We seek, among 13 crystals of space group P3m1, a crystal whose band gap is 2.60 eV to within 0.06 eV. Each candidate is calculated in turn using PBE in ABINIT 10.8.3. For each candidate, the formation energy from earlier calculations is:

\begin{tabular}{lr}
\hline
candidate & formation energy (eV/atom) \\
\hline
MgPbSe2 & -0.785 \\
Al2PN & -0.682 \\
AlInP2 & -0.399 \\
Nb2CO & -0.830 \\
B2PN & -0.246 \\
Ga2PN & -0.181 \\
NaAuCl2 & -0.839 \\
Mg3Se2S & -1.305 \\
HgSiBiN & 0.484 \\
Nb2PC & -0.127 \\
TaWMo & -0.096 \\
MgZn2SeS2 & -0.972 \\
Cd6Se5S & -0.627 \\
\hline
\end{tabular}

Earlier results for crystals of space group P3m1 show that those with a higher formation energy mostly have a smaller band gap. This guides the choice of the next candidate. The first candidate is TaWMo. Its band gap comes out as 0.00 eV. The result falls short of the target. We therefore choose Mg3Se2S, whose formation energy is lower (−1.305 eV/atom), and obtain 2.58 eV. The result meets the target of 2.60 eV, so this is the crystal that was looked for.